Here we search for the pressure that gives Y2ScAlO6 (P-6m2) a density of 4.74 g/cm³, within 0.01 g/cm³. Each run is a calculation with PBEsol in VASP. One practical point before we go on: calculations can be done only at 0, 3, 6 and 9 GPa.

The calculation at 0 GPa comes first and gives 4.59 g/cm³. Our result is too low, so we need to move the setting. We know that pressure raises the density. That points us to 3 GPa, which gives 4.66 g/cm³. A straight line through the last two runs reaches the target at about 6.4 GPa. The nearest setting available is 6 GPa, and it gives 4.74 g/cm³. This result is within the tolerance, and we are done after three runs.